The aim is to locate the biaxial strain in the (001) plane for which the maximum atomic spin moment of FeNi (P4/mmm) comes to 2.34 μB within 0.01 μB, using PBEsol in VASP 6.6.1. The calculations can only be done at -4.5, -3, -1.5 and 0 %, not at values in between.

A first calculation at 0 % comes out at 2.52 μB. The first run used the setting at the very end of the range, and its result was too high, so the search continued with the settings on the only side left, beginning with −3 %. It gave 2.39 μB. Drawing a straight line through the two most recent points puts the target near −4.2 %, so the next run is at −4.5 %, the closest setting available, and it yields 2.34 μB. That falls within the tolerance, so no further runs are needed.